Which of these 12 crystals that contain titanium comes to a density of 4.8 g/cm³ within 0.3 g/cm³? Candidates are taken one at a time, with PET-OMat-S calculations in UPET. Each candidate's mean atomic mass is already on hand and is given in the table below.

| candidate | mean atomic mass (u) |
|---|---|
| SrCaTi2O6 (Fm-3m) | 32 |
| TiNb5Co8Ag2 (P2/m) | 75 |
| BaHfTi2O6 (R32) | 51 |
| Ti2Co3Ni (Amm2) | 55 |
| ZrTi2VSi4 (Cmmm) | 44 |
| Ti4Al3CoCu8 (P4/mmm) | 52 |
| Ti3CrN4 (P-6m2) | 31 |
| HfTiO4 (Pc) | 48 |
| TiTaCuRu (P4mm) | 98 |
| TiCo8W3 (P3m1) | 89 |
| TiNb5CN5 (P4mm) | 50 |
| KLiTiN2 (P-4m2) | 24 |

As a guide: in earlier results for crystals that contain titanium, a higher mean atomic mass usually came with a higher density.

The first candidate is KLiTiN2, and its density comes out as 2.6 g/cm³. Too low. Moving to a higher mean atomic mass, we try ZrTi2VSi4 (44 u), which gives 4.8 g/cm³. This crystal is the one sought, and the search ends.